Worked example: which of the films with (010) faces has the wanted ionisation energy

There are 10 candidates, all of them films with (010) faces. We want one with an ionisation energy of 5.8 eV, accurate to 0.1 eV. The calculations use HSE06@PBE, run in GPAW 26.7.0. All crystal structures had been optimized with PBE before the calculations. For each candidate, the band gap is known from earlier work. We list them here.

| candidate | crystal structure | film | band gap (eV) |
|---|---|---|---|
| Al2GaAs2P(010) | Imm2 | 6.0 Å | 1.123 |
| SiGe(010) | Pmm2 | 5.9 Å, H-capped | 2.249 |
| SiGeO4(010) | P2_1/c | 4.4 Å | 4.806 |
| ZnCd2Se2S(010) | Cm | 8.4 Å | 2.428 |
| K2NaAlAs2(010) | Ibam | 7.6 Å | 1.166 |
| Al3As2P(010) | Imm2 | 6.0 Å | 1.148 |
| AlBN2(010) | Cm | 4.1 Å | 2.586 |
| ZnCdHgTe3(010) | Cm | 9.2 Å | 1.785 |
| Ga3AlN4(010) | Cm | 6.4 Å | 3.191 |
| LiPbIO(010) | C2/m | 4.1 Å | 4.075 |

Among films with (010) faces, a larger band gap mostly goes with a higher ionisation energy. This is known from earlier results. It helps us choose the next candidate.

1. The first candidate is SiGeO4(010). Its ionisation energy comes out as 10.0 eV.
2. That value is too high. A smaller band gap should help, so we try ZnCdHgTe3(010) (1.785 eV). The result is 5.6 eV.
3. A linear estimate from the last two results suggests a band gap of about 1.922 eV. Among those left, SiGe(010) is nearest, at 2.249 eV. Its result is 5.1 eV.
4. For SiGe(010), the value went the wrong way. So the band gap does not fully determine the outcome. The search goes on. We are below the target. We therefore move to a larger band gap. The candidate AlBN2(010) has 2.586 eV and gives 5.8 eV.

The value matches the target within the tolerance. This crystal is the one sought, found after four runs.